For MgSiN2 (R3m), the biaxial strain in the (0001) plane is varied until the mean nearest-neighbour distance is within 0.002 Å of 1.817 Å. The runs use PBE in SIESTA. No runs can be made at settings other than -1.5, 0, +1.5 and +3 %.

The first run, at 0 %, gives 1.804 Å.

The last result is too low. Given that stretching a crystal usually moves its atoms apart, the search moves to +1.5 %. This setting yields 1.816 Å.

The value falls inside the tolerance, which ends the search.